At which biaxial strain in the (111) plane does the Fermi velocity of ZrN (rock salt) come to 10.33 ×10⁵ m/s, within 0.01 ×10⁵ m/s? We answer this with r2SCAN calculations in the unnamed code. Only the following settings can be computed: -2.4, -1.6, -0.8 and 0 %.

The search begins at 0 %. This gives 10.47 ×10⁵ m/s. An extreme setting was tried first. The value there is too high. Only one direction is left open. Setting -0.8 % is run next. It yields 10.45 ×10⁵ m/s. The last step went the right way but not far enough. So the next run is at -1.6 %, further on. It gives 10.38 ×10⁵ m/s. From the last two runs, a straight line gives about -2.17 %. We take -2.4 %, the nearest setting. It returns 10.34 ×10⁵ m/s. The result is close enough to 10.33 ×10⁵ m/s. No further run is needed.

The runs are summarized in the following table. They appear in the order in which they were carried out.

```
strain (%)  mean Fermi velocity (×10⁵ m/s)
0                                    10.47
-0.8                                 10.45
-1.6                                 10.38
-2.4                                 10.34
```